This search fixes the strain along [0001] under uniaxial stress for which CdS (wurtzite) reaches a volume per atom of 25.00 Å³, give or take 0.02 Å³. Calculations: PBEsol, VASP 6.6.1. The only settings we can calculate are -2, -1, 0, +1 and +2 %.

First run at 0 %: 24.82 Å³. We know that stretching a crystal usually gives it more volume. With the value too low, the next setting is +1 %, and it returns 24.90 Å³. From the last two runs a straight line gives roughly +2.3 %. We take +2 % as the nearest setting. Result: 24.99 Å³. This is within the tolerance, so the search stops here.